Our question concerns HfNb3O8 (R-3m): what biaxial strain in the (0001) plane brings its density of states near the Fermi level to 0.70 states/eV per atom, give or take 0.01 states/eV per atom? To find out, we run HSE06 calculations in the unnamed code. The structures entering these calculations come from an earlier relaxation with r2SCAN. You are limited to the settings -2, -1, 0, +1 and +2 %, and no runs can be made at values in between.

At 0 %, where we start, the calculation gives 0.53 states/eV per atom. This is too low, and from a single run we cannot tell which way to go, so we make a second run at +1 %. It gives 0.42 states/eV per atom. A linear estimate from the last two runs puts the target at roughly −1.5 %. The nearest setting available is −2 %, which gives 0.72 states/eV per atom. Since the results at −2 % and 0 % bracket the target, the next run is at −1 %, in between, and gives 0.66 states/eV per atom. No available setting meets the target of 0.70 states/eV per atom. It lies between the results for the neighbouring settings −2 % and −1 %, yet both miss it by more than the tolerance allows. Of these, −2 % comes closest with 0.72 states/eV per atom, while linear interpolation between them places the target at roughly −1.7 %.